**Pressure required for a target density of TiSi2 (Fddd)**

Target: a density of 4.04 g/cm³ for TiSi2 (Fddd), within 0.02 g/cm³, set by pressure. Runs use PBE in SIESTA. Settings other than 0, 4, 8, 12 and 16 GPa are not available.

At 4 GPa, the first result is 4.16 g/cm³. Because pressure raises the density, a value that is too high calls for a move to 0 GPa. That setting gives 4.04 g/cm³. This meets the target within the tolerance, and no further runs are needed.